For CsBr (CsCl type), we search for the pressure that gives an elastic constant C11 of 40 GPa within 2 GPa. The calculations use PET-OMAD-S in UPET 0.3.1. Calculations are possible at 0, 2, 4 and 8 GPa and at no intermediate or further settings.

We start at 0 GPa and obtain 30 GPa. A first result below the target at the outermost setting leaves only one direction open. The search therefore turns to 4 GPa and finds 51 GPa.

From a linear estimate through the last two runs, the target lies at about 1.9 GPa. The closest setting we can use is 2 GPa, which gives 41 GPa. With this value inside the tolerance, no further run is needed.